I look for a band gap of 0.784 eV, within 0.090 eV, among 10 crystals that contain magnesium. The calculations are done with AM05 in SIESTA, one crystal at a time. The table below lists the mean atomic mass of each candidate, which is already known.

\begin{tabular}{lrr}
\hline
candidate & structure & mean atomic mass (u) \\
\hline
MgZn2O3 & Cmc2\_1 & 34 \\
Mg2PBr & P-6m2 & 40 \\
MgZn2Hg2O5 & C2/m & 64 \\
LiMgGa2Ge2 & P3m1 & 53 \\
SrMgTeSe & R3m & 80 \\
Mg2ZrSnO6 & P4/mmm & 35 \\
MgSnN2 & R3m & 43 \\
Mg4ZnCdO6 & P-3m1 & 31 \\
MgZn3O4 & I-42m & 36 \\
Mg2GeSnO6 & R3 & 34 \\
\hline
\end{tabular}

Earlier results for crystals that contain magnesium show that those with a higher mean atomic mass mostly have a smaller band gap. I use this to guide my choice.

I start with Mg4ZnCdO6, whose band gap comes out at 2.227 eV. Since the value lies above the target, I choose a crystal with a higher mean atomic mass. This is LiMgGa2Ge2 (53 u), which gives 0.000 eV. A linear estimate from the last two runs gives a mean atomic mass of about 45 u. The closest candidate still available is MgSnN2, at 43 u, and it comes out at 0.000 eV. Since the value lies below the target, I choose a crystal with a lower mean atomic mass. This is MgZn2O3 (34 u), which gives 1.742 eV. Drawing a straight line through the two latest points, I expect the target at a mean atomic mass of about 39 u. I take Mg2PBr, at 40 u, the nearest one left, and obtain 0.743 eV. That meets the target 0.784 eV within the tolerance, so the search ends with this crystal.